## Selecting from crystals that contain silver by minimum direct gap

We look for a crystal among 16 crystals that contain silver with a minimum direct gap of 2.60 eV, to within 0.10 eV. Each candidate is calculated separately, using HSE06@PBE in GPAW. We did not relax the structures with the same method: that step was done with PBE.

The following table gives the known mean atomic mass of each candidate.

| candidate | mean atomic mass (u) |
|---|---|
| KAgN2O4 (Cm) | 29.9 |
| AgSbSe2 (P3m1) | 96.9 |
| CsAg3O2 (P-3m1) | 81.4 |
| Ag2GePbSe4 (I-4) | 101.4 |
| AlGaAg2O4 (P-3m1) | 47.1 |
| BaAgF3 (cubic perovskite) | 60.4 |
| LiTaNbAgO6 (C2) | 48.5 |
| TlAgI2 (P4/mmm) | 141.5 |
| LiAgF2 (I-42d) | 38.2 |
| Ag6BiSbSe6 (R3) | 103.7 |
| Sr2InAgO4 (P4/mmm) | 57.7 |
| Ag2SnPbSe4 (I-4) | 107.2 |
| InAgMo2O8 (I-4) | 45.2 |
| Ag2BrCl (Imma) | 82.8 |
| LiAgF2 (Pmn2_1) | 38.2 |
| Na3Ag3Au2Se4 (Cm) | 91.9 |

For crystals that contain silver, earlier results suggest that the minimum direct gap is mostly smaller when the mean atomic mass is higher. The choice of candidates follows this trend.

The first candidate is LiAgF2 (Pmn2_1), and its minimum direct gap comes out as 3.40 eV. The target lies below this result, so the search continues with Sr2InAgO4, which has a higher mean atomic mass of 57.7 u. It yields 3.16 eV. From a straight line through the last two points, the target should lie near a mean atomic mass of 103.2 u. Among the remaining candidates, Ag6BiSbSe6 (103.7 u) is closest, and it yields 1.94 eV. A linear estimate based on the last two results points to a mean atomic mass of about 78.8 u. The nearest candidate still available is CsAg3O2, with 81.4 u. It gives 2.65 eV. Since this matches 2.60 eV within the tolerance, the search ends with this crystal.